The aim is to find the biaxial strain in the (001) plane at which Cd2SeSO8 (Amm2) has a minimum direct gap of 2.34 eV, to within 0.01 eV. The runs use PBE+D3(BJ) in GPAW 26.7.0. Before the calculations, each structure was relaxed with PBE. Calculations can be done at -1.6, -0.8, 0, +0.8 and +1.6 % and at no other setting.

A first run at 0 % comes out at 2.29 eV. The value is below the target. To see which way the setting acts, we try -0.8 % and get 2.34 eV. That is within the tolerance, so the search stops here.